A step-by-step screen of crystals that contain manganese for a wanted maximum atomic spin moment

This search asks which of 13 crystals that contain manganese reaches a maximum atomic spin moment of 4.2 μB, with a tolerance of 0.1 μB. The calculations use rev-vdW-DF2 in VASP 6.6.1 and treat the candidates one by one. Before we start, it helps to look at what earlier calculations tell us. The following table gives the density of states near the Fermi level for each candidate.

| candidate | structure | DOS within 0.2 eV of the Fermi level (states/eV per atom) |
|---|---|---|
| Mn2TeSe | P4mm | 0.68 |
| Mn2Ge2O5 | P-3m1 | 0.46 |
| Mn2Ge2TeSe3 | Pm | 0.27 |
| MnCrBr3Cl3 | R3 | 0.65 |
| MnSeS | P2/m | 0.55 |
| MnFeTeSe | Pmm2 | 0.58 |
| Mn3GeO4 | Cm | 0.47 |
| MnWSe2S2 | P3m1 | 0.36 |
| MnCrCl6 | R3 | 0.67 |
| Mn2SeI2O | Pmm2 | 0.29 |
| MnSi | P2_13 | 0.69 |
| Mn2SbP2 | P6_3/mmc | 0.60 |
| TiMnSe2Br2 | Pmm2 | 0.47 |

Earlier results for crystals that contain manganese show that those with a higher density of states near the Fermi level mostly have a smaller maximum atomic spin moment, and we can use this to guide our choice.

1. Our first choice is Mn2SeI2O. Its maximum atomic spin moment turns out to be 3.8 μB.
2. The result is too low. Following our rule, we turn to Mn2Ge2TeSe3, which has a lower density of states near the Fermi level of 0.27 states/eV per atom, and obtain 4.3 μB.

That is close enough to 4.2 μB, which makes this crystal the one we wanted. We needed two runs to find it.